We are looking for a crystal with a band gap of 0.91 eV, within 0.10 eV, among 9 crystals that contain potassium. The band gap of each candidate is calculated with LDA in GPAW, one by one. The crystal structures were relaxed beforehand with r2SCAN, a different method from the one used for these values.

Each candidate's mean atomic mass is known in advance, as the table shows:

| candidate | structure | mean atomic mass (u) |
|---|---|---|
| KSrGeO3F | P-6m2 | 38.0 |
| K3MoI6 | Fm-3m | 97.5 |
| RbKS3 | Cmc2_1 | 44.1 |
| KLaSn2O6 | P4/mmm | 51.1 |
| K5AgSe3 | P-62m | 60.0 |
| KSiAsO | R3m | 39.5 |
| K2TaBr6 | Fm-3m | 82.1 |
| K2TeCl6 | P2_1/c | 46.5 |
| KAg3Se2 | C2/m | 86.8 |

The choice is guided by a pattern seen earlier in crystals that contain potassium. Those whose mean atomic mass is higher mostly have a smaller band gap.

First up is KAg3Se2, and its band gap is 0.00 eV. The value lies below the target. A crystal with a lower mean atomic mass should help, so K5AgSe3 (60.0 u) is next, giving 0.89 eV. That matches the target of 0.91 eV, so this crystal is the one the search was after.